### Search over strain along [11-20] under uniaxial stress for a set volume per atom of Ga2TeSe (P-6m2)

The question is which strain along [11-20] under uniaxial stress brings the volume per atom of Ga2TeSe (P-6m2) to 26.88 Å³, within 0.01 Å³. Calculations with SevenNet-0+D3(BJ) in SevenNet 0.13.0 answer it. The set of possible settings is limited to -2.4, -1.6, -0.8 and 0 %.

First setting: 0 %. Result: 27.14 Å³.

So far the result is too high. Since stretching a crystal usually gives it more volume, the next setting is -1.6 %. It gave 26.97 Å³.

The linear estimate from the last two runs is about -2.45 %. The closest setting on offer is -2.4 %. The result is 26.88 Å³.

At -2.4 %, the result is 26.88 Å³. This meets the target of 26.88 Å³. The search took three runs.